## Matching a target minimum direct gap among crystals of space group P-6m2

To find which of 10 crystals of space group P-6m2 came to a minimum direct gap of 1.849 eV, within 0.100 eV, candidates were calculated singly in VASP with r2SCAN.

Below, each candidate is listed with its mean nearest-neighbour distance, taken from earlier calculations.

| candidate | mean nearest-neighbour distance (Å) |
|---|---|
| La2Se2S | 2.92 |
| La2HfN2O2 | 2.27 |
| Mg5HgO6 | 2.06 |
| Mg5ZnO6 | 2.01 |
| SrSn2PbO6 | 2.23 |
| Mg5CdO6 | 2.06 |
| Na6BiP | 2.95 |
| SrAgCO3F | 1.80 |
| CuAgBi2O4 | 2.05 |
| SiGeO4 | 1.63 |

In earlier results for crystals of space group P-6m2, those with a larger mean nearest-neighbour distance tended to have a smaller minimum direct gap. Candidates were chosen with this in mind.

The calculation for SrAgCO3F, the starting candidate, gave 2.321 eV.

Too high. The search moved to a larger mean nearest-neighbour distance and chose Mg5ZnO6, at 2.01 Å, which gave 3.484 eV.

Against expectation, Mg5ZnO6 moved the result away from the target, showing that the mean nearest-neighbour distance did not settle the matter. Since the value exceeded the target, the next candidate was La2HfN2O2, with a larger mean nearest-neighbour distance of 2.27 Å. Its result was 1.793 eV.

With this result the crystal sought was found, and no further candidates were calculated.